We sought the biaxial strain in the (0001) plane at which the volume per atom of HfTe2 (CdI2 type) reaches 30.158 Å³ to within 0.080 Å³, using PBE+D3(BJ) calculations in VASP 6.6.1. Runs are available at 0, +1.2, +2.4 and +3.6 % and at no other settings.

At 0 %, the initial run gave a value of 28.551 Å³. The value obtained so far was too low. Since stretching a crystal usually gives it more volume, the next run used +1.2 %, which gave 29.089 Å³.

The last two results, joined by a straight line, point to about +3.6 %. A calculation at the nearest available setting, +3.6 %, gave 30.130 Å³. With this value inside the tolerance, the search was concluded.